Crystals that contain potassium: selection by minimum direct gap

Among 12 crystals that contain potassium, a crystal with a minimum direct gap of 4.01 eV ± 0.10 eV is sought. Candidates are calculated one by one with PBE in SIESTA.

Known mean atomic mass of the candidates:

| candidate | structure | mean atomic mass (u) |
|---|---|---|
| K2SiO3 | Cmc2_1 | 25.7 |
| RbKTa2O6 | Amm2 | 58.2 |
| KSn2Cl5 | I4/mcm | 56.7 |
| K4HgP2 | R-3m | 59.8 |
| KLaHf2S6 | P4/mmm | 72.7 |
| RbK3Te4Se | Imm2 | 88.0 |
| KF | rock salt | 29.0 |
| K2Sn2O3 | R-3m | 51.9 |
| KNbSe3 | R3m | 73.8 |
| K2SnCl6 | Fm-3m | 45.5 |
| K2ScAuCl6 | Fm-3m | 53.3 |
| K2Ge2Se5 | P2_1/m | 68.7 |

Trend for crystals that contain potassium from earlier results: higher mean atomic mass, mostly smaller minimum direct gap. The search follows this trend.

1. K4HgP2 is taken first. Result: 1.13 eV.
2. Too low. Moving to a lower mean atomic mass, K2SiO3 (25.7 u) is calculated next and gives 3.97 eV.

This is within the tolerance of the target, so this crystal is the one sought.